# Which of the crystals that contain phosphorus has the wanted minimum direct gap

Using PBEsol in Quantum ESPRESSO, we calculate the minimum direct gap of 10 crystals that contain phosphorus one by one until one reaches 1.49 eV, within 0.10 eV. Before the search begins, the mean atomic mass is already available for every candidate, as shown below.

```
candidate    structure  mean atomic mass (u)
GaIn2P3          I-4m2                  65.4
GaPN2O              Cm                  28.9
LiCdPO4           Pnma                  30.6
Ca4SbPO           I4mm                  47.0
Al3B2As2P3         R3m                  34.5
AlGa4P5          I-4m2                  46.1
AlGaIn6P8           Pm                  64.6
AlInP2              Cm                  50.9
AlIn3As3P         P3m1                  78.4
Al3Ga2As3P2       Imm2                  50.7
```

Within crystals that contain phosphorus, the minimum direct gap has mostly been smaller where the mean atomic mass is higher, according to earlier results. This rule, limited to crystals that contain phosphorus, steers the choice of candidates. The search starts with Al3Ga2As3P2, which gives 1.28 eV. The result falls short, and the next choice is Ca4SbPO, whose mean atomic mass of 47.0 u is lower. It yields 1.22 eV. This is a step in the wrong direction. For Ca4SbPO the mean atomic mass did not predict the result well, which shows that other factors matter too. The search goes on. Since the result lies below the target, we turn to a crystal with a lower mean atomic mass. This is AlGa4P5, at 46.1 u, and it gives 1.45 eV. With this result the search is complete, and this is the crystal that was looked for.